This page records a search among 11 crystals that contain magnesium for an entropy at 298 K of 40.97 J/(K·mol of atoms), with a tolerance of 0.90 J/(K·mol of atoms). Each candidate is calculated in turn with PET-OMAD-S in UPET. For every candidate, the mean atomic mass is known in advance and is listed below.

| candidate | structure | mean atomic mass (u) |
|---|---|---|
| MgCdSe2 | R-3m | 73.66 |
| MgRh | CsCl type | 63.61 |
| MgZnO2 | P-4m2 | 30.42 |
| Mg4AgPd3Sb4 | P-43m | 84.28 |
| YMg2B6 | R-3m | 22.49 |
| MgSiS3 | R-3 | 29.71 |
| MgPdBi | half-Heusler | 113.23 |
| MgCd2Se3 | P3m1 | 81.01 |
| K2Mg2SbP | Imma | 46.59 |
| MgAgPdSn | F-43m | 89.33 |
| MgAgBi | half-Heusler | 113.72 |

For crystals that contain magnesium, previous results suggest that the entropy at 298 K is usually higher when the mean atomic mass is higher. This steers the search.

We start with MgAgPdSn, which gives 41.98 J/(K·mol of atoms).

The result is too high. Choosing a lower mean atomic mass, we take MgCd2Se3, whose mean atomic mass is 81.01 u, and get 40.53 J/(K·mol of atoms).

This crystal is the one sought, which ends the search after two runs.